Exercise: the share of P replaced by Sb that gives GaB3P4 (P-43m) a chosen bulk modulus

Exercise: at which share of P replaced by Sb does the bulk modulus of GaB3P4 (P-43m) reach 95 GPa, within 3 GPa? Calculations with PBEsol in VASP 6.6.1 answer this. The available settings are limited to 0, 25, 50, 75 and 100 %.

Start at 100 %: the result is 87 GPa. Since the first run sat at the end of the range and came out too low, the search can move in one direction only. Step: 50 %, giving 107 GPa. A linear estimate gives about 80 %. The nearest setting that can be run is 75 %. It gives 96 GPa. This lies within the tolerance, so the search ends after three runs.